Here the density of TaAs (I4_1md) should come out at 12.515 g/cm³, within 0.008 g/cm³. The unknown is the biaxial strain in the (001) plane. We search for it with SevenNet-0+D3(BJ) runs in SevenNet. Bear in mind that the runs are limited to -2.25, -1.5, -0.75 and 0 %.

To begin, we take 0 %. This yields 12.459 g/cm³.
The result so far is too low. Physics gives a guide here: stretching a crystal usually lowers its density. Following it, we choose -0.75 % and obtain 12.520 g/cm³.
This meets the target of 12.515 g/cm³. We stop here.
If the runs are interpolated, exactly 12.515 g/cm³ falls at about -0.689 %.